**Search among crystals of space group R3m for a target minimum direct gap**

The aim is to find, among 12 crystals of space group R3m, one with a minimum direct gap of 0.43 eV ± 0.10 eV. Candidates are calculated one by one with LDA in SIESTA 5.4.2. Structures were taken from an earlier relaxation with PBE.

The mean atomic mass of each candidate is already known. It is listed below.

```
candidate   mean atomic mass (u)
Al2AsP                     39.96
Zn3Cd2SeS4                 62.82
GaAlN2                     31.18
Y2Sc2InN5                  45.26
Ga2In3AsP4                 68.27
ZnCdSeS                    72.21
ZnPbSeS                    95.90
Al3GaSb4                   79.71
SiC                        20.05
Y2Sc2GaN5                  40.75
AlInB2N4                   27.43
HfSeS                      96.51
```

Earlier results for crystals of space group R3m show that those with a higher mean atomic mass mostly have a smaller minimum direct gap. This guides the choice.

1. First candidate: AlInB2N4. Result: 0.96 eV.
2. This is too high. A crystal with a higher mean atomic mass is next: Al2AsP, with 39.96 u. It gives 2.01 eV.
3. The result for Al2AsP moved away from the target, against the rule of thumb. The mean atomic mass is not all that counts. The search continues. To bring the value down, a crystal with a higher mean atomic mass is chosen. This is Al3GaSb4 (79.71 u), which gives 0.40 eV.

This is the crystal sought. The search ends after three runs.